Calculations with vdW-DF2 in SIESTA 5.4.2 are used to find, among 11 crystals of four elements, one whose effective electron mass is 0.14 mₑ within 0.03 mₑ. Candidates are taken one at a time. Before these calculations, the crystal structures were relaxed with PBEsol. For each candidate, the minimum direct gap is already known from previous calculations and is tabulated below.

```
candidate   structure  minimum direct gap (eV)
SrZr2PbO6        Amm2                      3.8
SrSn2PbO6       I-42m                      1.9
BaSrZr2O6        Amm2                      3.6
HfSiGe2O8        C2/m                      2.2
Ba3ZrTi2O9       P4mm                      2.1
Sc4AlInN6          Cm                      1.2
Al2Ga2SnO8       C2/m                      2.8
ScAlIn2O6          R3                      3.1
SnPb4TeSe4        R3m                      0.4
SrCaZr2O6        Amm2                      4.0
Mg3HgTe3S        Pmm2                      1.3
```

The choice is guided by earlier results for crystals of four elements: within that group, those with a larger minimum direct gap mostly show a larger effective electron mass.

The search starts with SrZr2PbO6, which gives 1.23 mₑ.

Too high, so the search moves to a smaller minimum direct gap. SnPb4TeSe4, at 0.4 eV, yields 0.13 mₑ.

Being within the tolerance, this crystal satisfies the search, and no further candidates are examined.